Target: ionisation energy of 5.399 eV, tolerance 0.070 eV. Candidates: 12 films that contain magnesium. Method: r2SCAN. Program: VASP. Calculations are made one candidate at a time. Table: band gap of each candidate, taken from earlier calculations.

```
candidate         crystal structure    film  band gap (eV)
Mg4PBr5(10-10)                P-62m  20.4 Å          2.729
MgSnAs2(110)                  I-42d  10.8 Å          1.071
SrMgSe2(110)                 P4/mmm  11.8 Å          1.744
MgHg2Te2S(11-20)               P3m1   8.9 Å          1.411
CaMg2Sb2(10-11)               P-3m1  10.6 Å          1.265
MgS2(11-20)                    R-3m  10.0 Å          1.428
MgSiN2(11-20)                  R-3m   7.1 Å          1.761
MgCdS2(11-20)                   R3m   8.1 Å          2.903
MgZnO2(010)                  Pmc2_1   5.6 Å          2.484
MgPbSeS(11-20)                P-6m2   5.9 Å          0.891
MgSc2GeO6(010)               P2_1/c   5.3 Å          3.904
MgZnSe2(11-20)                 P3m1   8.3 Å          2.979
```

Selection rule, valid for films that contain magnesium: a larger band gap mostly indicates a higher ionisation energy, according to earlier results. The first candidate is SrMgSe2(110). Its ionisation energy is 4.709 eV. To raise the result, Mg4PBr5(10-10) is chosen, whose band gap is larger (2.729 eV). Its value is 5.668 eV. Joining the last two results by a straight line gives a band gap of about 2.453 eV for the target. The closest candidate left is MgZnO2(010), at 2.484 eV, which yields 5.390 eV. The result agrees with the target of 5.399 eV within the tolerance. This crystal is therefore the one sought, found after three runs.